Tuning the density of SrSe (rock salt) through the pressure

The aim is to find the pressure at which SrSe (rock salt) has a density of 4.58 g/cm³, to within 0.02 g/cm³. Each run uses r2SCAN in GPAW 26.7.0. Only the settings 0, 1, 2 and 4 GPa can be computed.

A first calculation at 0 GPa yields 4.48 g/cm³. It is established that pressure raises the density. With the value so far too low, the search continues at 1 GPa. The result is 4.58 g/cm³. This is within the tolerance, and the search ends.